Calculations with UPET 0.3.1, using PET-MAD-S 1.6, are performed candidate by candidate in order to find which of 13 crystals of space group R3 that contain oxygen has a lattice parameter a of 5.21 Å, within 0.03 Å. For each candidate, the mean atomic mass is available beforehand, as shown below.

| candidate | mean atomic mass (u) |
|---|---|
| Sc3AlO6 | 25.8 |
| GaIn3O6 | 51.0 |
| Y3AlO6 | 39.0 |
| HfCd2GeO6 | 57.2 |
| Ti2ZnGeO6 | 33.0 |
| Li2NbBiO6 | 41.2 |
| MgCdPb2O6 | 64.7 |
| LiPb2BiO6 | 72.6 |
| AlGa3O6 | 33.2 |
| MgHfZnSnO6 | 48.3 |
| NaV2HO6 | 22.2 |
| MgCdGe2O6 | 37.8 |
| MgCdSn2O6 | 47.0 |

For crystals of space group R3 that contain oxygen, previous results indicate that the lattice parameter a tends to be larger when the mean atomic mass is higher. This tendency informs which candidate is tried.

The calculation for MgCdSn2O6, the first candidate, yields 5.38 Å. The value lies above the target, and MgCdGe2O6, whose mean atomic mass of 37.8 u is lower, is tried next. The result is 5.04 Å. A straight line through the last two results puts the target at a mean atomic mass of about 42.4 u. Of the remaining candidates, Li2NbBiO6 comes nearest (41.2 u), and it gives 5.21 Å. This is the crystal that was sought, and the search ends after three runs.